Suppose we need CaRuPbBiO6 (F-43m) with a density of 8.32 g/cm³, within 0.04 g/cm³. Which pressure achieves this? Calculations with PBEsol in VASP 6.6.1 will tell. Calculations are available only at the following settings: 0, 5, 10 and 15 GPa.

A first calculation at 0 GPa returns 7.52 g/cm³. The value so far is too low. Because pressure raises the density, the next setting should lie on the side this indicates, so we try 10 GPa. It gives 8.04 g/cm³. From a linear estimate based on the last two results, the target lies near 15.4 GPa. At 15 GPa, the closest setting, the result is 8.29 g/cm³. That value lies close enough to the target of 8.32 g/cm³, and the search stops after three runs.

Below, the runs just described are set out in the order they were performed.

```
pressure (GPa)  density (g/cm³)
0                          7.52
10                         8.04
15                         8.29
```